Out of 13 crystals that contain sulfur, we want the one with a mean nearest-neighbour distance of 2.4184 Å within 0.0100 Å. The mean nearest-neighbour distance comes from SevenNet-l3i5+D3(BJ) calculations in SevenNet, done candidate by candidate.

Each candidate's mean atomic mass is known in advance and given below.

| candidate | structure | mean atomic mass (u) |
|---|---|---|
| GaInSeS | P-6m2 | 74 |
| BeS | zinc blende | 21 |
| Ba2Hf7S16 | R-3 | 81 |
| ZrHfS4 | P-3m1 | 66 |
| W3MoSe4S4 | Cm | 91 |
| Ga8Te3Se3S2 | Pm | 78 |
| MgCdSeS | R3m | 62 |
| SnS2 | I-42d | 61 |
| Sb4Se3S3 | Pmn2_1 | 82 |
| LiGaS2 | I-42d | 35 |
| Al4TeSeS2 | P3m1 | 47 |
| Hf2Se3S | P-3m1 | 104 |
| Al4Se3S | P3m1 | 47 |

To pick candidates we lean on earlier results for crystals that contain sulfur: those with a higher mean atomic mass mostly have a larger mean nearest-neighbour distance. We begin with GaInSeS and obtain 2.4948 Å. The result is above the target. We move to a lower mean atomic mass and pick SnS2 (61 u), which gives 2.4195 Å. That is close enough to 2.4184 Å, and this crystal is the one we were after.